The question here is at which share of As replaced by P the lattice parameter c of AlGa4SbAs4 (Cm) reaches 5.696 Å, within 0.009 Å. We'll answer it with PBEsol calculations in the unnamed plane-wave code. Keep in mind that the choices are 0, 25, 50, 75 and 100 %. We can't do a run at any other setting.

The first run, at 50 %, gives 5.660 Å. We're under the target. To see which way things go, we try 25 %, and that gives 5.699 Å. This is close enough to 5.696 Å, within the tolerance, so the search is done after two runs.